Calculations with r2SCAN in VASP 6.6.1 are used to find, among 10 crystals of space group Pmm2 that contain tin, a crystal with a density of states near the Fermi level of 0.493 states/eV per atom, within 0.010 states/eV per atom. The candidates are treated one at a time. Values of the volume per atom, obtained in earlier calculations, are available for all candidates and are given below.

```
candidate    volume per atom (Å³)
In2CoAu4Sn                  19.74
SiSnC2                      15.85
In3Cu2Au2Sn                 19.64
InAg5Sn2                    20.02
Ag5AuSn2                    18.86
GeSnPb3C3                   20.72
MgSnP2C2                    19.02
Ge5Sn3                      27.27
Ni3Cu3Sn2                   13.21
ZnSnBiP                     28.16
```

As earlier results for crystals of space group Pmm2 that contain tin show, those with a larger volume per atom mostly have a lower density of states near the Fermi level, and this relationship informs the order in which candidates are examined.

The search begins with InAg5Sn2, for which the calculation gives 0.258 states/eV per atom. The result is below the target, which points to a crystal with a smaller volume per atom. For Ni3Cu3Sn2, with a volume per atom of 13.21 Å³, the value obtained is 0.492 states/eV per atom. The result matches the target of 0.493 states/eV per atom within the tolerance, so this crystal is identified as the one sought.